### Identification among crystals of space group I-4m2 that contain phosphorus of a crystal with a given density

This entry records the search for a crystal, among 12 crystals of space group I-4m2 that contain phosphorus, with a density of 3.98 g/cm³, within 0.10 g/cm³. The density is calculated with PBEsol in GPAW, one candidate at a time.

For all candidates, the mean atomic mass is available in advance, as shown below.

| candidate | mean atomic mass (u) |
|---|---|
| Sc2AsPO8 | 27 |
| CaNiCuP2 | 45 |
| CaMnIrP2 | 70 |
| Al2InSbP2 | 59 |
| AlIn2P3 | 58 |
| In2BAsP2 | 63 |
| Al2BAsP2 | 34 |
| In3P2N | 70 |
| Lu2VPO8 | 47 |
| CaLiNiP2 | 34 |
| In2BBi2P | 115 |
| AlIn2AsP2 | 66 |

The search is guided by earlier results for crystals of space group I-4m2 that contain phosphorus: in these, a higher mean atomic mass is mostly accompanied by a higher density.

The search begins with AlIn2AsP2, for which the calculated density is 4.47 g/cm³. With the value too high, AlIn2P3 is chosen next for its lower mean atomic mass of 58 u. The calculation returns 4.11 g/cm³. That is too high, so the next candidate has a lower mean atomic mass: Lu2VPO8, at 47 u. It gives 6.40 g/cm³. The result for Lu2VPO8 moved away from the target, contrary to the rule of thumb, which shows that the mean atomic mass alone does not decide the outcome. The search continues. With the value too high, Sc2AsPO8 is chosen next for its lower mean atomic mass of 27 u. The calculation returns 4.05 g/cm³. The result is within the tolerance, and the search ends with this crystal.